Determination of the share of N replaced by C at which ZrN (rock salt) attains a prescribed density

The aim is to find the share of N replaced by C that brings the density of ZrN (rock salt) to 6.989 g/cm³, within 0.030 g/cm³. This is done by a sequence of calculations with PBE in VASP. The settings open to calculation are restricted to 0, 33.3, 66.7 and 100 %.

A value of 6.561 g/cm³ results from the first run, at 100 %.

The first run was made at the outermost setting available, and the value it gave lies below the target. Only settings on one side therefore remain, and the next run is made at 33.3 %, which gives 6.969 g/cm³.

Since this falls within the tolerance, the search is complete, two runs having been made.